## The density of Ta5Al2C3 (R-3m) as a function of biaxial strain in the (0001) plane, and where it hits the target

At which biaxial strain in the (0001) plane does the density of Ta5Al2C3 (R-3m) reach 11.98 g/cm³, within 0.03 g/cm³? We answer this with MACE-MPA-0 calculations in MACE. Only the settings -2, -1, 0, +1 and +2 % are available, so the search is limited to these values.

We start at 0 % and get 12.11 g/cm³. Because stretching a crystal usually lowers its density and the current value is too high, the next setting to try is +1 %. This yields 11.97 g/cm³. This meets the target of 11.98 g/cm³ within the tolerance. The search is complete.